Target mean nearest-neighbour distance for Rb2WCl6 (Fm-3m): scan of pressure

Sought: the pressure at which Rb2WCl6 (Fm-3m) has a mean nearest-neighbour distance of 2.6650 Å, within 0.0020 Å. Calculations with MACE-MPA-0 in MACE. Runs are possible only at 0, 0.5, 1, 1.5 and 2 GPa.

First run at 1.5 GPa gives 2.6438 Å. Current value: too low. Because pressure usually brings the atoms closer together, the search moves to 0.5 GPa and obtains 2.6654 Å. Done: 0.5 GPa, 2.6654 Å, after two runs. The setting for exactly 2.6650 Å, interpolated between runs, is about 0.519 GPa.